**Search for a given ionisation energy among films that contain bismuth**

The aim is to identify, among 12 films that contain bismuth, a crystal whose ionisation energy is 4.537 eV within 0.100 eV. Calculations with PBEsol in the unnamed code are performed on one candidate at a time. The mean nearest-neighbour distances of the candidates are known from previous calculations and are given below.

| candidate | crystal structure | film | mean nearest-neighbour distance (Å) |
|---|---|---|---|
| LaBiO4(001) | C2/c | 8.3 Å | 2.1318 |
| Sc2BiP(11-20) | P6_3/mmc | 3.8 Å | 2.6188 |
| Li3LaBi2(10-10) | – | 12 Å, Li at the surface | 2.8556 |
| BiVO4(100) | P4/nbm | 8.4 Å | 1.8281 |
| Bi2SO2(100) | Pnnm | 5.7 Å | 2.2871 |
| SrBi2O6(11-20) | P-31m | 11.1 Å | 2.1165 |
| CuBiS2(100) | Pnma | 15.4 Å | 2.3579 |
| SrBiSbO6(11-20) | P312 | 8.2 Å | 2.0314 |
| GaInBiAs(11-20) | R3m | 11.0 Å | 2.5595 |
| LaNiBi(110) | half-Heusler | 4.7 Å | 2.4978 |
| Cd2Ge2BiAs3(110) | – | 8 Å, Bi at the surface | 2.5030 |
| Sr2ScBiO6(11-20) | R-3 | 5.8 Å | 2.0848 |

Among films that contain bismuth, previous calculations indicate that a larger mean nearest-neighbour distance generally accompanies a lower ionisation energy. The search is directed accordingly. Starting with Bi2SO2(100), the calculated ionisation energy amounts to 5.253 eV. As the result is too high, LaNiBi(110) is chosen next, its mean nearest-neighbour distance of 2.4978 Å being larger. It produces 3.287 eV. A straight line through the last two results places the target at a mean nearest-neighbour distance of about 2.3638 Å. Among the remaining candidates, CuBiS2(100) comes nearest, with 2.3579 Å, and gives 4.495 eV. This crystal thus satisfies the condition of the search, which ends here.